The aim is the biaxial strain in the (0001) plane that brings the in-plane stress of BP (P-6m2) to 5.55 GPa, within 1.00 GPa. Calculations with LDA in SIESTA answer this. Calculations are available only at -2, -1, +1 and +2 %.

A first run at -2 % gives -12.03 GPa. The value so far is too low. Since more stretching needs more tensile stress, the next setting is -1 %, which gives -5.69 GPa. From a straight line through the last two results, the target lies at about +0.8 %. We run at +1 %, the nearest setting available, and obtain 5.14 GPa. The result matches the target of 5.55 GPa within tolerance, and no further runs are needed.